The volume per atom of crystals that contain copper: selecting a candidate with a desired value

Which of 13 crystals that contain copper has a volume per atom of 11.48 Å³, to within 0.60 Å³? To answer this, the volume per atom is calculated with MACE-MPA-0+D3(BJ) in MACE 0.3.16 for one candidate at a time.

Each candidate is listed below with its mean atomic mass, which does not need to be calculated.

| candidate | mean atomic mass (u) |
|---|---|
| TaCuN2 (R-3m) | 68 |
| ScGaCu2O4 (P-3m1) | 38 |
| GaCuI4 (P2/m) | 107 |
| NbCuO3 (R-3c) | 41 |
| AlCuTe2 (I-42d) | 86 |
| GaCuCl4 (C2/m) | 46 |
| CuAgS (Cmcm) | 68 |
| RbCuH2O2 (C2) | 31 |
| CsCuH2O2 (C2) | 38 |
| GaInCu2O4 (P2/m) | 47 |
| NbCuSe2O7 (Cmcm) | 39 |
| VCu3Te4 (P-43m) | 94 |
| LiCuAg6O4 (C2) | 65 |

Among crystals that contain copper, a higher mean atomic mass has in earlier results mostly gone together with a larger volume per atom. The search draws on this tendency. The first candidate is GaInCu2O4, for which the volume per atom comes out as 12.60 Å³. The result lies above the target. A candidate with a lower mean atomic mass is therefore selected, namely NbCuO3, at 41 u, and its calculation yields 11.36 Å³. This identifies the crystal sought, and the search concludes after two runs.